# Search among crystals of space group Pna2_1 for a crystal with a prescribed band gap

The question addressed was which of 12 crystals of space group Pna2_1 attains a band gap of 3.5 eV, within 0.2 eV. The band gap was calculated successively for single candidates, using PBEsol with the unnamed code.

For each candidate, the formation energy was determined in earlier calculations. These values are listed in the following table.

```
candidate,formation energy (eV/atom)
Sc2O3,-3.55
MgGeN2,-0.67
NaInS2,-0.87
CdGeN2,-0.07
CdSiN2,-0.67
SiO2,-2.85
MgSiN2,-1.28
LiInS2,-0.96
ZnP2,-0.25
ScAlN2,-1.59
GaCuO2,-1.21
InAgS2,-0.44
```

Earlier results for crystals of space group Pna2_1 show that those with a higher formation energy mostly have a smaller band gap. This is used to guide the choice of candidates. The calculations began with LiInS2, whose band gap came out as 2.2 eV. The value falls short of the target. Accordingly, ScAlN2, whose formation energy is lower at -1.59 eV/atom, was calculated next and yielded 2.5 eV. Since the last result was too low, a candidate with a lower formation energy was taken. For SiO2 (-2.85 eV/atom), 5.7 eV was obtained. The search was stopped after three runs. As follows from the results collected and the rule applied, the wanted crystal should have a formation energy between -2.85 eV/atom and -1.59 eV/atom. No candidate in this interval remains to be tried. Of the values obtained, 2.5 eV for ScAlN2 came closest to 3.5 eV.